For Ge2Sn4Te3Se3 (P2/m), the biaxial strain in the (001) plane is sought at which the volume per atom equals 27.91 Å³ within 0.03 Å³. All runs use PET-MAD-S 1.6 in UPET 0.3.1. Of all possible settings, only -1, -0.5, 0, +0.5 and +1 % are covered by calculations.

The search begins at +0.5 %, with a result of 28.19 Å³. At this point the value is too high. From physics, stretching a crystal usually gives it more volume, so -0.5 % comes next, with a result of 27.90 Å³.

With that, the result lies within the tolerance, and the search stops after two runs. An exact value of 27.91 Å³ corresponds, by interpolation, to about -0.466 %.